The task is to find, among 14 crystals that contain magnesium, one with a lattice thermal conductivity at 300 K of 8.55 W/(m K) within 0.40 W/(m K). The lattice thermal conductivity at 300 K is calculated with PBEsol in the unnamed code, candidate by candidate. Earlier calculations give the following Debye temperature for the candidates:

| candidate | structure | elastic Debye temperature (K) |
|---|---|---|
| MgAg2SnSe4 | I-42m | 175.36 |
| MgZn3Te2Se2 | P3m1 | 225.88 |
| MgHgTe2 | P3m1 | 148.13 |
| MgO | rock salt | 922.74 |
| MgHfO3 | R3c | 520.15 |
| Mg2Zn3SeS4 | I-4m2 | 314.96 |
| MgZnSe2 | Pmc2_1 | 245.75 |
| MgPb3Te2Se2 | R3m | 197.54 |
| Mg2ZnCdS4 | P3m1 | 288.89 |
| Mg2Zn2CdSe5 | I-4m2 | 234.20 |
| MgHg2S3 | Imm2 | 192.05 |
| Mg2CdSeS2 | Cmc2_1 | 252.72 |
| Mg2AlAgSe4 | I-42m | 226.67 |
| MgZn5Se2S4 | P3m1 | 309.63 |

The choice is guided by earlier results for crystals that contain magnesium: there, a higher Debye temperature mostly means a higher lattice thermal conductivity at 300 K.

We start with MgHfO3. Its lattice thermal conductivity at 300 K comes out as 11.08 W/(m K). The result is above the target, so the next candidate has a lower Debye temperature. Mg2Zn3SeS4, at 314.96 K, gives 11.62 W/(m K). Mg2Zn3SeS4 breaks the rule of thumb, moving the result away from the target. So Debye temperature is not all that counts, and the search goes on. Since the value is too high, we pick Mg2ZnCdS4, whose Debye temperature is lower at 288.89 K. The result is 8.43 W/(m K). That matches the target of 8.55 W/(m K), so this crystal is the one sought. The search ends after three runs.